The question addressed is at which biaxial strain in the (001) plane the density of CoNiB (Ima2) comes to 8.183 g/cm³, within 0.006 g/cm³. It is answered with PBE calculations in VASP 6.6.1. No settings other than -1.5, -1, -0.5 and 0 % can be used for runs.

A first run is made at -1 % and gives 8.271 g/cm³.

The value obtained so far is too high. Since stretching a crystal usually lowers its density, -0.5 % was run next, and 8.229 g/cm³ was obtained.

A linear estimate from the last two runs places the target at about +0.05 %. The run is made at 0 %, the nearest available setting, and gives 8.187 g/cm³.

This is within the tolerance, and the search ends after three runs.